### Looking for the right elastic constant C11 among crystals that contain lead

Which of 12 crystals that contain lead has an elastic constant C11 of 280.71 GPa, within 9.00 GPa? We calculate the elastic constant C11 with MACE-MPA-0 in MACE, one candidate at a time. For each candidate, the volume per atom is known from earlier calculations, as shown in the table.

| candidate | structure | volume per atom (Å³) |
|---|---|---|
| Ge3Sn2Pb3 | P3m1 | 33.238 |
| Fe2PtPb | F-43m | 16.322 |
| BeAg2PbSe4 | I-4 | 25.718 |
| SrTi2PbO6 | I4mm | 12.719 |
| ZrHfPb2O6 | R3m | 14.993 |
| SrHf2PbO6 | Fm-3m | 14.300 |
| NaPbO2 | P4/mmm | 14.144 |
| Y2SnPbO6 | R-3 | 15.969 |
| Sc2PbB2O7 | R32 | 17.187 |
| HfRuPb2O6 | P4/mmm | 13.685 |
| SnPb4Se2S3 | I4/mmm | 28.089 |
| ZrPbSeO2 | P4/mmm | 19.756 |

Earlier results for crystals that contain lead show that those with a larger volume per atom mostly have a lower elastic constant C11. We use this to guide the choice. The first candidate is NaPbO2, and its elastic constant C11 comes out as 125.87 GPa. Since we are below the target, we move to a smaller volume per atom and try SrTi2PbO6, with a volume per atom of 12.719 Å³. This gives 279.86 GPa. This is within the tolerance, so this crystal is the one we were looking for.